# Searching crystals that contain molybdenum for a given density

This part of the data set asks which of 12 crystals that contain molybdenum has a density of 10.3 g/cm³, within 0.2 g/cm³. The density is calculated for one candidate at a time with r2SCAN in VASP.

The table below lists the mean atomic mass of each candidate, which was known before the search began.

| candidate | mean atomic mass (u) |
|---|---|
| AgMo3 (Cu3Au type) | 98.9 |
| HfVMo2O8 (P-4m2) | 45.8 |
| Nb2MoO6 (P4_2/mnm) | 42.0 |
| MoSiC2 (R3m) | 37.0 |
| CaMoO4 (I4_1/amd) | 33.3 |
| Mo3Ge (Pm-3n) | 90.1 |
| Nb2W3Mo3 (R-3m) | 128.1 |
| Ca3HfMoO7 (I4mm) | 42.2 |
| TaWMo2As2P2 (Pmm2) | 96.1 |
| Nb2WMoAs4 (Pmm2) | 95.7 |
| WMo2N3 (P-3m1) | 69.6 |
| Ta2ReMoP4 (Pmm2) | 96.0 |

Earlier results for crystals that contain molybdenum show that those with a higher mean atomic mass mostly have a higher density. This guides the choice of candidates.

For the first candidate, HfVMo2O8, the calculation gives 6.4 g/cm³. Too low, so the next choice is Mo3Ge, whose mean atomic mass is higher (90.1 u). The result is 9.9 g/cm³. By a linear estimate from the last two results, the target corresponds to a mean atomic mass near 95.2 u. The closest remaining candidate is Nb2WMoAs4 (95.7 u), which yields 9.4 g/cm³. Against the rule of thumb, the result moved away from the target with Nb2WMoAs4. The mean atomic mass does not account for everything, so the search goes on. To bring the result up, the search picks a crystal with a higher mean atomic mass: AgMo3 (98.9 u). It gives 10.4 g/cm³. The search stops here, since this crystal is the one that was looked for.